The question here is at which pressure the Debye temperature of HfN (rock salt) reaches 528.08 K, within 1.00 K. It is answered with PBEsol calculations in VASP. Calculations for this entry are available only at 0, 3, 6 and 12 GPa.

A first calculation at 3 GPa returns 521.43 K. That falls short of the target, but one run alone does not reveal the direction to take. A second run at 12 GPa yields 539.07 K. A straight line through the last two runs reaches the target at about 6.4 GPa. The nearest available setting is 6 GPa, which gives 527.59 K. The answer is therefore 6 GPa, with a value of 527.59 K, reached in three runs.